# Finding the strain along [110] under uniaxial stress that gives Zr3GeO8 (I-42m) a target minimum direct gap

The goal is the strain along [110] under uniaxial stress that brings the minimum direct gap of Zr3GeO8 (I-42m) to 4.17 eV, within 0.01 eV. We calculate with PBE in GPAW. For this question, the data set offers runs at -2, -1, 0, +1 and +2 % and nowhere else.

At +1 %, the first calculation yields 4.13 eV. The value lies below the target. A single run cannot tell the direction, so we try +2 % next and obtain 4.08 eV. From a linear estimate through the last two points, the target lies near +0.2 %. We take 0 %, the nearest setting, and get 4.16 eV. This lies within the tolerance, so the search stops.

The following table records all runs from this section in the order they ran.

| strain (%) | minimum direct gap (eV) |
|---|---|
| 1 | 4.13 |
| 2 | 4.08 |
| 0 | 4.16 |